The search looks among 14 crystals of space group I-4 for one with a band gap of 1.39 eV, within 0.10 eV. Each candidate is calculated in turn with LDA (VWN) in FLEUR. Before the calculations, all structures were relaxed with PBEsol.

Each candidate's mean atomic mass is known beforehand, as listed below.

| candidate | mean atomic mass (u) |
|---|---|
| ZnCu2SiS4 | 43.60 |
| HfSi5N8 | 30.78 |
| BaSrNbBiO6 | 62.28 |
| InTlTe5 | 136.74 |
| CdCuAgSiSe4 | 78.47 |
| Si5GeN8 | 23.22 |
| ZnGa2Se4 | 74.39 |
| ZnAu2SiS4 | 76.96 |
| Li8PH2N | 8.54 |
| SrCaTaGaO6 | 47.44 |
| ZnCdGe2As4 | 77.84 |
| SrCaAu4O8 | 74.54 |
| Cd4HgTe5 | 128.82 |
| CdAgAuSiSe4 | 95.15 |

The search was guided by earlier results for crystals of space group I-4. In these, the band gap is mostly smaller where the mean atomic mass is higher.

1. First, ZnCdGe2As4 is tried. It gives a band gap of 0.00 eV.
2. The result is below the target. So the next candidate has a lower mean atomic mass: ZnCu2SiS4, at 43.60 u. It gives 1.56 eV.
3. A straight line through the last two results puts the target at a mean atomic mass of about 47.33 u. Of the remaining candidates, SrCaTaGaO6 comes nearest, with 47.44 u. It gives 4.22 eV.
4. The result for SrCaTaGaO6 moved away from the target. This goes against the rule of thumb. The mean atomic mass is not all that counts. The search continues. Since the result is too high, a candidate with a higher mean atomic mass is chosen. ZnAu2SiS4 has a mean atomic mass of 76.96 u and gives 0.52 eV.
5. A straight line through the two latest results points to a mean atomic mass near 70.02 u. ZnGa2Se4 has a mean atomic mass of 74.39 u, the closest among those left. The result is 1.33 eV.

This is the crystal that was looked for. No further crystals were checked.